At which pressure does the lattice parameter c of GaAlSb2 (P-4m2) reach 6.13 Å, within 0.01 Å? We answer this with PBE calculations in VASP 6.6.1. The choice is limited to 0, 1, 2 and 4 GPa, the only settings at which runs can be made.

At 0 GPa, the first result is 6.21 Å. So far the result is too high. We know that pressure usually shortens the lattice parameters, so we move to 1 GPa and get 6.17 Å.

From the last two runs, a linear estimate puts the target at about 2.0 GPa. At 2 GPa, the nearest available setting, the result is 6.13 Å. So the answer is 2 GPa, where the result is 6.13 Å. That took three runs.

Here are all the runs from this text, in the order they were carried out.

\begin{tabular}{lr}
\hline
pressure (GPa) & c (Å) \\
\hline
0 & 6.21 \\
1 & 6.17 \\
2 & 6.13 \\
\hline
\end{tabular}